**Biaxial strain in the (001) plane needed for the target in-plane stress of Ti2NbCo8Cu (Pmm2)**

We look for the biaxial strain in the (001) plane at which Ti2NbCo8Cu (Pmm2) has an in-plane stress of 3.772 GPa, within 0.700 GPa. All runs use r2SCAN in VASP. The available settings are limited to -2, -1, +1 and +2 %.

Run 1 at -1 % gives -3.849 GPa.

The value so far is too low. Since more stretching needs more tensile stress, the next run used +1 %, which gave 3.561 GPa.

That lies within tolerance of the target of 3.772 GPa. The search ends after two runs.